### Biaxial strain in the (100) plane as a control on the volume per atom of Sr2HfTiO6 (P4/mmm)

My aim in this section is to find the biaxial strain in the (100) plane at which Sr2HfTiO6 (P4/mmm) attains a volume per atom of 13.18 Å³, to within 0.01 Å³. The calculations were done with CHGNet 0.3.0, using the chgnet package. Calculations are available only at the following settings: -1.5, -1, -0.5 and 0 %.

The run at 0 %, with which I began, gives 13.25 Å³. The search has so far produced a value that is too high. As stretching a crystal usually gives it more volume, the setting to try next is -0.5 %. Its result is 13.17 Å³. That is close enough to 13.18 Å³, and the search is complete.